### Which biaxial strain in the (001) plane gives TiO2 (rutile) the wanted volume per atom

The question for TiO2 (rutile) is which biaxial strain in the (001) plane gives a volume per atom of 9.76 Å³ within 0.04 Å³. Runs with Buckingham in LAMMPS settle it. We can run the calculation at -3, -1.5, 0, +1.5 and +3 %, but not at any other setting.

We start at +1.5 % and obtain 10.33 Å³. The current result is too high, and stretching a crystal usually gives it more volume. The search accordingly continues with −1.5 % and obtains 9.92 Å³. A linear estimate from the last two runs puts the target near −2.7 %. We run at −3 %, the closest available setting, and obtain 9.73 Å³. This is within the tolerance, so the search stops here.

The runs from this report are summarised below in the order they were made.

| strain (%) | volume per atom (Å³) |
|---|---|
| 1.5 | 10.33 |
| −1.5 | 9.92 |
| −3 | 9.73 |